### Searching crystals of space group P-3m1 for a given minimum direct gap

The question is which of 8 crystals of space group P-3m1 reaches a minimum direct gap of 1.13 eV, give or take 0.05 eV. Each candidate gets its own r2SCAN+D3(BJ) calculation in VASP.

Here is the volume per atom of each candidate, from earlier calculations:

```
candidate,volume per atom (Å³)
ZnHgSe2,25.7
In2Se2S,24.8
HfSn2S6,22.7
BeS,15.6
W2Se3S,19.9
Bi2Sb4Te9,33.4
Mo2SeS3,18.5
GeSn3Se8,25.4
```

Earlier results for crystals of space group P-3m1 show that those with a larger volume per atom mostly have a smaller minimum direct gap. We can use that to guide the choice.

We begin with HfSn2S6 and get a minimum direct gap of 2.03 eV. Since the result is above the target, we pick ZnHgSe2 with its larger volume per atom of 25.7 Å³. That gives 0.71 eV. A linear estimate from the last two runs points to a volume per atom of around 24.7 Å³. So next is In2Se2S, at 24.8 Å³, and the result is 1.07 eV. So here's where we ended up after three runs. Going by the results and the rule we searched with, the crystal we want should have a volume per atom between 22.7 Å³ and 24.8 Å³. None of the candidates we haven't tried falls in that window, though. The closest we got was In2Se2S, at 1.07 eV.